Here the goal is a volume per atom of 12.01 Å³ for MgZnO2 (R3m), within 0.01 Å³, and the setting to vary is biaxial strain in the (0001) plane. All runs use rigid-ion Morse in LAMMPS. Settings other than 0, +0.5, +1 and +1.5 % could not be run, so only those values are covered.

Starting at +1.5 %, the result is 12.08 Å³. So far the result is too high, and stretching a crystal usually gives it more volume. That points to +0.5 %, and running it gave 11.95 Å³. Drawing a straight line through the last two points puts the target near +0.96 %. At +1 %, the closest setting available, the result is 12.02 Å³. Close enough: the result is within tolerance, and three runs were needed in total.